The aim is to set the biaxial strain in the (0001) plane so that Si4SnC5 (P3m1) reaches a band gap of 0.91 eV, to within 0.01 eV. Calculations with PBEsol in Quantum ESPRESSO 7.5 are used for this. The available settings are -0.75, 0, +0.75 and +1.5 %. No others can be run.

We start at 0 %. The result is 0.76 eV. That is too low. A second point is needed to see the trend. At +1.5 % the value is 0.92 eV. The target is met, so the search finishes. For a more precise answer, interpolate between the runs. Exactly 0.91 eV corresponds to about +1.406 %.